A series of PET-OMAD-S+D3(BJ) calculations with UPET 0.3.1 was used to identify the strain along [001] under uniaxial stress at which the volume per atom of La3Ti2N3O4 (I-4m2) comes to 12.766 Å³, within 0.004 Å³. Calculations are available only at the following settings: -1.5, -1, -0.5 and 0 %.

The search started at 0 % with a result of 12.877 Å³. Because stretching a crystal usually gives it more volume, a value that is too high indicates on which side the target lies. The next run was therefore made at -1 % and yielded 12.777 Å³. Since the last step was in the correct direction but insufficient, we continued to -1.5 %, which gives 12.766 Å³. With the target of 12.766 Å³ reproduced within the tolerance, the search is complete.

The table below summarizes all runs described above, in chronological order.

```
strain (%)  volume per atom (Å³)
0                         12.877
-1                        12.777
-1.5                      12.766
```